The band gap of PbBr2 (single layer) is calculated at several values of biaxial strain in its plane with PBEsol in GPAW, until it reaches 2.595 eV to within 0.010 eV. Runs can be carried out at 0, +1.2, +2.4 and +4.8 %, and nowhere in between.

The first run, at 0 %, gives 2.639 eV. With the first result too high at an end of the range, only one side of the settings was left to try. Setting +1.2 % came next and yielded 2.567 eV. The search ends without a match. Settings 0 % and +1.2 % are neighbours whose results bracket 2.595 eV, yet both fall outside the tolerance. Of the two, +1.2 % comes closest at 2.567 eV. Linear interpolation puts the target at roughly +0.7 %.